The aim here is to find the biaxial strain in the (001) plane at which GaAlAs2 (P-4m2) has a strain normal to the plane of -2.44 %, to within 0.20 %, using GFN1-xTB in tblite. Runs can be carried out at -2, -1, +1 and +2 % but not in between or beyond these settings.

We start at -1 %, which gives 1.12 %. So far the value is too high. Since a crystal that is stretched in a plane usually gets thinner across it, the next run moves to the side that this points to, with +2 %, and gives -2.33 %. This meets the tolerance, and the search ends here, having taken two runs in total.